## Finding a crystal with the wanted shear modulus among crystals that contain oxygen

The question was which of 11 crystals that contain oxygen had a shear modulus of 56.85 GPa, within 4.00 GPa. I calculated the shear modulus for one candidate at a time with r2SCAN+rVV10 in the unnamed plane-wave code.

For each candidate, the formation energy from earlier calculations is shown in the table.

| candidate | structure | formation energy (eV/atom) |
|---|---|---|
| CO2 | rutile | -1.398 |
| HfTiPb2O6 | P4mm | -2.709 |
| GaBO3 | R-3c | -2.404 |
| LaYI2O2 | Imma | -3.205 |
| MgZnCd2S2O2 | Amm2 | -1.377 |
| LaBiTe2O | P4/nmm | -1.738 |
| Li2ZrWO6 | P4/m | -2.657 |
| Yb3SnO | Pm-3m | -1.837 |
| ScTaO4 | Pnc2 | -3.520 |
| Be3CoO4 | I-42m | -2.445 |
| Lu2Hf2O7 | Fd-3m | -3.824 |

I relied on a trend seen in earlier results for crystals that contain oxygen: a higher formation energy mostly came with a lower shear modulus. I started with CO2, which gave 5.38 GPa. The result fell short, so the next pick was Be3CoO4, which has a lower formation energy (-2.445 eV/atom). That gave 107.22 GPa. A linear estimate from the previous two results put the target at a formation energy near -1.927 eV/atom. Next was Yb3SnO, whose formation energy of -1.837 eV/atom was the closest left, and it came out at 55.57 GPa. That was within the tolerance of the target, so this crystal was the one I was looking for.